Which of 12 crystals of space group I-4 has a band gap of 0.71 eV, within 0.10 eV? We calculate the band gap for one candidate at a time, with TASK in GPAW. The crystal structures were relaxed beforehand with a different method, r2SCAN.

For each candidate, the table shows its known mean atomic mass.

```
candidate   mean atomic mass (u)
Zn2SiGeSb4                    90
Zn2SiGeP4                     44
InCu2BS4                      48
SiGeSn2O8                     39
CdCu2SiS4                     49
GaCuSiSe4                     68
BaSrCaWO6                     54
ZnCdSn2As4                    89
Cu2HgGeS4                     66
GaAsS4                        45
GaAuSiSe4                     87
MgHgSn2As4                    95
```

Earlier results for crystals of space group I-4 show a pattern. Those with a higher mean atomic mass mostly have a smaller band gap. This guides the choice of the next candidate.

1. First up is CdCu2SiS4, with a band gap of 2.35 eV.
2. To bring the value down, we need a higher mean atomic mass. GaAuSiSe4 has 87 u and gives 2.07 eV.
3. Too high. MgHgSn2As4 has a higher mean atomic mass, namely 95 u, so it comes next. It gives 0.67 eV.

This crystal is the one that was sought, and the search stops.